For SiC (R3m), the biaxial strain in the (11-20) plane is sought at which the strain normal to the plane equals −0.582 % within a tolerance of 0.100 %. The calculations are done with MACE-MPA-0 in MACE. Only the settings -3, -1.5, +1.5 and +3 % are available for the runs.

Starting at −1.5 %, the calculation gives 0.712 %. It is known that a crystal that is stretched in a plane usually gets thinner across it. As the value so far is too high, the next setting lies on the side this indicates, and the run at +3 % gives −1.134 %.

A linear estimate from the last two results places the target at about +1.7 %. The closest setting available, +1.5 %, gives −0.616 %. The target is thus met within the tolerance, and the search concludes after three runs.